At which shear strain between [001] and [010] does the minimum direct gap of NaLiAl2O4 (C2/m) come to 7.438 eV, within 0.004 eV? We answer this with HSE06@PBE runs in GPAW. Before these calculations, another method, PBEsol, relaxes the crystal structures. The only settings we can calculate are 0, +1.2, +2.4 and +3.6 %.

The run at 0 % gives 7.454 eV. The value from the first run, at an end of the range, is too high. The search therefore continues on the remaining side with +2.4 %, and the result is 7.410 eV. From the last two runs a straight line gives roughly +0.9 %. We take +1.2 % as the nearest setting. Result: 7.439 eV. That is within the tolerance. The search takes three runs in total.